We want to know at which biaxial strain in the (001) plane the minimum direct gap of KMgF3 (cubic perovskite) comes to 6.99 eV, allowing 0.01 eV either way. LDA calculations in FLEUR will tell us. The crystal structures had been relaxed with PBEsol before these calculations. In this exercise, calculations are limited to 0, +0.8, +1.6 and +2.4 %.

The calculation at 0 % comes out at 7.25 eV. With +0.8 %, the next run gives 7.16 eV. This is the only direction left, because the first run used the last setting at one end of the range and its value was too high. Drawing a straight line through the last two results, we expect the target at about +2.31 %. We run at the closest available setting, +2.4 %, and get 6.99 eV. That is close enough to the target of 6.99 eV, and we stop after three runs.

To keep track, every run mentioned above is listed here in the order in which it was made.

```
strain (%)  minimum direct gap (eV)
0                              7.25
0.8                            7.16
2.4                            6.99
```